**Adjustment of strain along [100] under uniaxial stress to reach the required mean nearest-neighbour distance of CuInS2 (P-4m2)**

This memo records a search for the strain along [100] under uniaxial stress at which CuInS2 (P-4m2) has a mean nearest-neighbour distance of 2.3774 Å, within 0.0006 Å, using PBE in CP2K. The accessible settings are limited to -2, -1, 0, +1 and +2 %.

A first calculation at 0 % returns 2.3818 Å. Status: too high. Because stretching a crystal usually moves its atoms apart, the search moves to -2 %, which yields 2.3742 Å. Drawing a straight line through the last two points puts the target near -1.2 %. The run at -1 %, the closest available setting, gives 2.3773 Å. This satisfies the tolerance, so no further runs are needed. Total: three runs.